### Finding the pressure that gives HfPbSO2 (P4/mmm) a specified mean nearest-neighbour distance

For HfPbSO2 (P4/mmm), the pressure is sought at which the mean nearest-neighbour distance equals 2.294 Å within a tolerance of 0.003 Å. The calculations are done with PBE in Quantum ESPRESSO 7.5. Runs are possible at 0, 3, 6, 9 and 12 GPa, and at no intermediate or other setting.

The search begins at 0 GPa, where the result is 2.342 Å.

The result so far is too high, and since pressure usually brings the atoms closer together, the setting 3 GPa is the appropriate next step. It gives 2.324 Å.

A linear estimate from the last two results places the target at about 8.0 GPa. The closest setting available, 9 GPa, gives 2.294 Å.

This lies within the tolerance of the target value, and no further runs are needed.